We are looking for a crystal with a band gap of 1.3 eV, within 0.1 eV, among 10 crystals of space group R3. The band gap of each candidate is calculated with PBE in ABINIT, one by one.

The table below collects the formation energy of each candidate, taken from earlier calculations.

| candidate | formation energy (eV/atom) |
|---|---|
| Mg2HfSiO6 | −2.85 |
| Mg2ZrSiO6 | −2.82 |
| Li2WSnO6 | −1.98 |
| MgZnCd2Sn4O12 | −1.55 |
| AlIn3O6 | −1.82 |
| Li2ZrTeO6 | −2.04 |
| Mg2TiSiO6 | −2.78 |
| Mg2HfGeO6 | −2.56 |
| Zr3Ge3N8 | −0.60 |
| ZnCdSn2O6 | −1.40 |

For crystals of space group R3, earlier results show that formation energy and band gap tend to move in opposite directions: a higher formation energy mostly means a smaller band gap. We use this to pick the next candidate.

The first candidate is Li2ZrTeO6, with a band gap of 2.7 eV. The result is above the target, so we turn to a crystal with a higher formation energy, namely ZnCdSn2O6 (−1.40 eV/atom), which gives 1.1 eV. A linear estimate from the last two results points to a formation energy near −1.48 eV/atom. Of those still untested, MgZnCd2Sn4O12 is closest at −1.55 eV/atom, and it comes out at 1.3 eV. So this is the crystal we set out to find, and it took three runs to get there.